Selecting from crystals of space group P-4m2 by density

The search covers 13 crystals of space group P-4m2, with a density of 10.7 g/cm³, within 0.3 g/cm³, as the aim. One candidate at a time is calculated with LDA in VASP 6.6.1.

The mean atomic mass of each candidate is already known and is listed below.

| candidate | mean atomic mass (u) |
|---|---|
| Au2PdSn2Sb | 143.26 |
| CsGaCuAs2 | 83.20 |
| MgCdTe2 | 97.98 |
| MgCdSe2 | 73.66 |
| GaAlN2 | 31.18 |
| Nb6AuIr | 118.33 |
| Al2Ga4Sb3P3 | 65.92 |
| AlGaIn2Sb4 | 101.67 |
| MgCdS2 | 50.21 |
| Hf3NbO8 | 63.03 |
| Ag2Au2PdSb | 139.64 |
| BiSbO4 | 65.79 |
| FeCoNi3Pt3 | 109.51 |

Since earlier results for crystals of space group P-4m2 mostly pair a higher mean atomic mass with a higher density, the search is steered accordingly.

The first candidate is AlGaIn2Sb4, with a density of 5.5 g/cm³. Since the result is too low, Au2PdSn2Sb is taken next, with its higher mean atomic mass of 143.26 u. It gives 10.7 g/cm³. With this value inside the tolerance, the search is complete after two runs.